Which pressure gives NaCl (rock salt) the lattice thermal conductivity at 300 K we want

Here's the question. At what pressure does the lattice thermal conductivity at 300 K of NaCl (rock salt) reach 8.7 W/(m K), within 0.6 W/(m K)? We answer it with PBEsol calculations in GPAW. We can't pick any setting we like. We can run at 0, 2, 4, 6 and 8 GPa, and only there.

At 0 GPa, the result is 5.4 W/(m K). That's our starting point. Too low at the extreme setting. So we can drop that end and look only the other way. 4 GPa is next. The result is 11.5 W/(m K). The straight line through the last two results reaches the target near 2.2 GPa. So next is 2 GPa, the closest we have. That gives 8.4 W/(m K). This one is within the tolerance. So we are finished. It took three runs.

This table collects the runs we just went through, in order.

| pressure (GPa) | lattice thermal conductivity at 300 K (W/(m K)) |
|---|---|
| 0 | 5.4 |
| 4 | 11.5 |
| 2 | 8.4 |